Which of 13 films with (001) faces has a surface energy of 2.96 J/m², within 0.07 J/m²? The surface energy is calculated for one candidate at a time, with r2SCAN in GPAW. Earlier calculations provide the mean nearest-neighbour distance of every candidate. The values are shown below.

```
candidate     crystal structure    film  mean nearest-neighbour distance (Å)
Al(001)                     fcc   8.0 Å                                 2.82
Ge(001)                   Pm-3m  13.5 Å                                 2.64
CoGe(001)                 P2_13   4.6 Å                                 2.33
MgS(001)              rock salt  10.4 Å                                 2.56
PdPtAs4(001)             P2_1/c  12.0 Å                                 2.44
ZrN(001)              rock salt   6.8 Å                                 2.23
Pt(001)                     fcc   7.8 Å                                 2.75
CaC2(001)                I4/mmm  15.8 Å                                 1.69
PbSe(001)             rock salt  15.6 Å                                 2.95
NaCl(001)             rock salt  11.2 Å                                 2.78
CaSe(001)             rock salt  11.8 Å                                 2.94
AlMoB(001)                 Cmcm   6.2 Å                                 2.16
ZnS(001)               P4_2/mnm   3.8 Å                                 2.19
```

For films with (001) faces, earlier results indicate that the surface energy mostly falls as the mean nearest-neighbour distance rises. Candidates were therefore chosen on this basis.

First, ZrN(001) is calculated, giving a surface energy of 1.57 J/m². Since the value is too low, a candidate with a smaller mean nearest-neighbour distance is chosen. AlMoB(001) (2.16 Å) gives 2.93 J/m². The target 2.96 J/m² is thereby met, so this crystal was taken as the one looked for.